# Finding a crystal with a set electron affinity among single layers

Out of 9 single layers, we want the one with an electron affinity of 5.263 eV within 0.100 eV. The electron affinity comes from LDA calculations in Quantum ESPRESSO, done candidate by candidate. Keep in mind that the geometries were taken from a PBE relaxation done beforehand. Earlier calculations give the band gap for each candidate, as listed below.

| candidate | band gap (eV) |
|---|---|
| SnPbO2 | 2.4 |
| GeSnO2 | 2.5 |
| GeTe | 0.9 |
| ZnSnO2 | 2.4 |
| GeI2 | 2.0 |
| GeSe | 1.1 |
| FeCl3 | 0.3 |
| InS | 1.5 |
| CrPS4 | 0.6 |

Among single layers, a larger band gap mostly goes with a smaller electron affinity, according to earlier results. This tells us where to look first.

We start with SnPbO2, which gives 2.482 eV. The result is below the target. We move to a smaller band gap and pick CrPS4 (0.6 eV), which gives 5.319 eV. That is close enough to 5.263 eV, and this crystal is the one we were after.